Which biaxial strain in the (001) plane brings BaCaTi2O6 (P4/mmm) to the wanted volume per atom?

At which biaxial strain in the (001) plane does the volume per atom of BaCaTi2O6 (P4/mmm) come to 11.744 Å³, within 0.040 Å³? We run PBEsol calculations in VASP 6.6.1 to find out. We restrict the search to -1.5, 0, +1.5 and +3 %, since the setup allows runs at these settings only.

The first run, at 0 %, gives 11.998 Å³.

The current value is too high, and stretching a crystal usually gives it more volume. The next run therefore uses -1.5 % and returns 11.755 Å³. That meets the tolerance, and the search for 11.744 Å³ ends here.